Our aim is a crystal with a density of states near the Fermi level of 0.531 states/eV per atom, within 0.030 states/eV per atom, among 8 films with (010) faces. We calculate candidates one after the other with r2SCAN in the unnamed code. For each candidate, the mean nearest-neighbour distance is already known from earlier calculations:

```
candidate       crystal structure                    film  mean nearest-neighbour distance (Å)
TiW2(010)                    Cmmm                   6.7 Å                                2.692
TiSi(010)                    Cmmm                   8.2 Å                                2.640
Lu2AlGaB8(010)               Amm2                   4.6 Å                                1.951
ZrTiSi2(010)               Pmn2_1                   6.8 Å                                2.491
Al3Cu2(010)                     –  9 Å, Al at the surface                                2.515
TiCoMo(010)                  Ima2                   5.8 Å                                2.410
Ti2SiGe(010)                    –  7 Å, Ge at the surface                                2.628
AlWO4(010)                 P2_1/c                   4.5 Å                                1.805
```

The search relies on earlier results for films with (010) faces, in which a larger mean nearest-neighbour distance mostly comes with a higher density of states near the Fermi level. We start with TiCoMo(010), which gives 1.371 states/eV per atom. The last value lies above the target, so the next candidate needs a smaller mean nearest-neighbour distance. We choose AlWO4(010) (1.805 Å), which gives 0.176 states/eV per atom. A linear estimate from the last two results suggests a mean nearest-neighbour distance of roughly 1.985 Å. The closest remaining candidate is Lu2AlGaB8(010), with 1.951 Å, whose calculation yielded 0.366 states/eV per atom. The search ends without a match. The results so far and the rule that guides the search place the wanted crystal at a mean nearest-neighbour distance between 1.951 Å and 2.410 Å, but none of the untried candidates falls in that range. The closest result is that of Lu2AlGaB8(010), at 0.366 states/eV per atom.